At what share of Si replaced by B does CdSiP2 (I-42d) reach a lattice parameter c of 10.3970 Å, within 0.0200 Å? I worked it out with r2SCAN calculations in the unnamed plane-wave code. Runs are only possible at 0, 6.25, 10 and 25 %, so I'll stick to those.

I started at 25 % and got 10.1461 Å.

A run at one limit of the range gave a value that is too low. The search can only move inward from there. Next comes 10 %, with a result of 10.3480 Å.

A straight line through the last two runs reaches the target at about 6.4 %. The nearest setting I can use is 6.25 %, which gives 10.3985 Å.

This is close enough to 10.3970 Å, so no further runs were needed.